Adjusting biaxial strain in the (001) plane to bring SiGeN2O (Cm) to a target band gap

Target for SiGeN2O (Cm): a band gap of 3.76 eV, within 0.02 eV. I vary the biaxial strain in the (001) plane and calculate each setting with PBE in CP2K. Structure relaxation was done earlier, with PBEsol. Runs are possible at -1, 0, +1 and +2 % only, so I have to work with those points.

The first setting I try is 0 %. Result: 3.65 eV. Too low. With a single run I cannot tell the direction, so I make a second run at +2 %, which gives 3.40 eV. Taking the last two points as a straight line puts the target at roughly -0.9 %, so I go to -1 %, the nearest setting. It gives 3.77 eV. Close enough to 3.76 eV. I stop the search after three runs.